### Finding the strain along [001] under uniaxial stress that sets the maximum zone-centre phonon frequency without LO shift of AgMo (Cmmm)

We look for the strain along [001] under uniaxial stress at which AgMo (Cmmm) has a maximum zone-centre phonon frequency without LO shift of 208.1 cm⁻¹, within 0.8 cm⁻¹. The runs use PET-OMAD-S in UPET 0.3.1. Calculations exist for -1, 0, +1 and +2 % and for no other settings.

The first run, at −1 %, gives 214.9 cm⁻¹. After a first run at the end of the range that came out too high, only one direction is left. +1 % gives 206.7 cm⁻¹. At −1 % and +1 % the value is on opposite sides of the target. A run at 0 % gives 210.7 cm⁻¹. Neighbouring settings 0 % and +1 % bracket the target of 208.1 cm⁻¹. Neither result is close enough. The nearer one is +1 %, with 206.7 cm⁻¹. A straight line between them meets the target at about +0.6 %.

The following table gives every run in sequence.

```
strain (%)  max. phonon at Γ, no LO shift (cm⁻¹)
−1                                         214.9
1                                          206.7
0                                          210.7
```